The question is at which share of Hf replaced by Ti the lattice parameter c of Hf (hcp) reaches 4.95 Å, within 0.02 Å. We answer it with PET-OMat-S calculations in UPET 0.3.1. Only 0, 25, 50, 75 and 100 % are possible settings for a run here.

Run one, at 75 %: 4.76 Å. Too low, and with a single point the direction is unclear. A second run at 50 % gives 4.88 Å. A linear estimate through the last two runs points to about 35 %. We run the nearest setting, 25 %, and obtain 4.96 Å. That is within the tolerance, so the search stops here.

The following table puts the runs described above side by side, in the sequence they were made.

```
share replaced (%)  c (Å)
75                   4.76
50                   4.88
25                   4.96
```